Using PET-OMat-S+D3(BJ) in UPET, we calculate the transverse speed of sound of 8 crystals that contain boron one by one until a value of 4.1 km/s, within 0.1 km/s, is found. Earlier calculations provide the volume per atom of each candidate, listed as follows.

| candidate | structure | volume per atom (Å³) |
|---|---|---|
| InBN2 | P-4m2 | 10.0 |
| AlInBN3 | P2_1 | 9.9 |
| ScInB2S6 | R-3 | 19.0 |
| Al2BAsP2 | I-4m2 | 17.8 |
| Ga2B3PN4 | Imm2 | 9.0 |
| AlGaB2N4 | Cm | 8.3 |
| Al5B2P7 | Imm2 | 17.4 |
| In3BN4 | Cmc2_1 | 12.4 |

The choice of candidates follows a trend from earlier results for crystals that contain boron: a larger volume per atom mostly comes with a lower transverse speed of sound.

We start with ScInB2S6, which gives 3.2 km/s. To raise the result, we select Al5B2P7, with a smaller volume per atom of 17.4 Å³. Its value is 4.8 km/s. A straight line through the last two results puts the target at a volume per atom of about 18.1 Å³. Of the remaining candidates, Al2BAsP2 comes nearest (17.8 Å³), and it gives 4.1 km/s. It is the crystal that was looked for, and the search ends here.